Among 10 crystals of space group P4/mmm, a crystal with a formation energy of -2.8175 eV/atom, within 0.1000 eV/atom, is sought. Each formation energy comes from a PBEsol calculation in VASP, done one candidate after another.

Values of the mean nearest-neighbour distance from earlier calculations are collected below for all candidates.

```
candidate   mean nearest-neighbour distance (Å)
LaLuN2                                    2.507
TiTaAl2                                   2.801
NiPt2Re                                   2.683
NaAgF2                                    2.391
La2HgGeO6                                 2.122
La2NiSiO6                                 1.969
RbCu4Te3                                  2.713
CaMg2SbN                                  2.410
LiLaSn2O6                                 2.173
BaSr2Zr3O9                                2.239
```

Guiding the choice here is a trend from earlier results for crystals of space group P4/mmm, in which a larger mean nearest-neighbour distance mostly comes with a higher formation energy.

First, LiLaSn2O6 is calculated, giving -2.1708 eV/atom. Since the result is too high, La2NiSiO6 is chosen for its smaller mean nearest-neighbour distance (1.969 Å). It gives -2.7762 eV/atom. The search is complete, since this crystal's result is within the tolerance.